### Matching a target formation energy among crystals of space group P2_1/c

The formation energy of 13 crystals of space group P2_1/c is not yet known. One with −0.799 eV/atom, within 0.100 eV/atom, is wanted. They are calculated one at a time with r2SCAN in the unnamed plane-wave code. Earlier calculations give the volume per atom for each candidate. They are listed below.

| candidate | volume per atom (Å³) |
|---|---|
| HfGeO4 | 10.863 |
| Ca2SnO4 | 15.181 |
| LiAgF4 | 12.891 |
| NbVSe4 | 21.337 |
| La2ScInO6 | 13.694 |
| Ca2GeO4 | 14.248 |
| PdPtTe4 | 24.654 |
| TiSe2 | 21.029 |
| HfNbO4 | 12.216 |
| RhP2 | 15.109 |
| Ca2SiO4 | 13.458 |
| FeAsSe | 15.687 |
| PdPtSe4 | 19.974 |

In crystals of space group P2_1/c, volume per atom and formation energy mostly rise together, according to earlier results. So a larger volume per atom points to a higher formation energy. This guides the choice.

1. The first candidate is TiSe2. Its formation energy comes out at −1.106 eV/atom.
2. The result lies below the target. Next is NbVSe4, with a larger volume per atom of 21.337 Å³. It gives −0.807 eV/atom.

NbVSe4 gives −0.807 eV/atom, which meets the target of −0.799 eV/atom. The search needed two runs.